We searched 13 crystals of space group R3m for a crystal whose elastic constant C33 equals 141.16 GPa to within 9.00 GPa, calculating one candidate at a time with MACE-MPA-0 in MACE.

Previously calculated values of the volume per atom for the candidates are summarised below.

| candidate | volume per atom (Å³) |
|---|---|
| B5Sb2AsP2 | 14.82 |
| Sb7As | 31.23 |
| ZnPbSeS | 29.25 |
| Zn5TeSe2S2 | 23.44 |
| Li4GaAu2Pb | 16.98 |
| Al6InSb5P2 | 27.70 |
| Co2NiRuSi8 | 13.61 |
| Mg4Te2SeS | 29.65 |
| CdCu3SiSnO8 | 11.75 |
| GaIn6P7 | 25.93 |
| Al2Ga3SbP4 | 22.29 |
| TaNbMnMo3 | 15.87 |
| HfSiC2 | 13.45 |

Earlier results for crystals of space group R3m had shown a tendency for those with a larger volume per atom to have a lower elastic constant C33, and the search made use of this.

The search began with ZnPbSeS, which gave 57.38 GPa. As the last result was too low, the search moved to a smaller volume per atom and took Al2Ga3SbP4 (22.29 Å³), giving 146.49 GPa. This matched the target of 141.16 GPa within the tolerance, so this crystal was the one being looked for.